This search targets a volume per atom of 12.02 Å³, within 0.04 Å³, for ZrO2 (P4_2/nmc), varying the biaxial strain in the (001) plane. All runs use MACE-MPA-0 in MACE. Calculations are available only at the following settings: -1.5, 0, +1.5 and +3 %.

Run 1 is made at +3 % and gives 12.34 Å³.

It is known that stretching a crystal usually gives it more volume. As the value was too high, the search moved to +1.5 %, and the result was 12.04 Å³. The result agrees with the target of 12.02 Å³ within the tolerance, so no further runs were made.